Out of 10 crystals that contain calcium, we look for a crystal whose density of states near the Fermi level comes to 0.274 states/eV per atom, allowing 0.010 states/eV per atom. Its density of states near the Fermi level is computed candidate by candidate with r2SCAN in GPAW.

From earlier calculations, we know the mean nearest-neighbour distance of each candidate. The values are collected in the table below.

| candidate | structure | mean nearest-neighbour distance (Å) |
|---|---|---|
| Ca2LiGe | F-43m | 3.148 |
| CaNiO2 | P4/mmm | 2.029 |
| Ca3In | Fm-3m | 3.481 |
| CaGe2Sn | P4/mmm | 3.125 |
| Ca3Ga | Fm-3m | 3.404 |
| CaIn2 | cubic Laves | 3.225 |
| CaPd2As2 | I4/mmm | 2.650 |
| CaGa2 | cubic Laves | 2.952 |
| CaCd | CsCl type | 3.304 |
| BaCaRu2O6 | I-42m | 2.110 |

The choice of candidates is guided by what earlier results show for crystals that contain calcium, namely that those with a larger mean nearest-neighbour distance mostly have a higher density of states near the Fermi level.

The search begins with CaGa2, which yields 0.430 states/eV per atom. That result is too high, so a crystal with a smaller mean nearest-neighbour distance comes next: BaCaRu2O6, whose mean nearest-neighbour distance is 2.110 Å. It gives 0.273 states/eV per atom. With that, the search is over, since this crystal matches the target within the tolerance after two runs.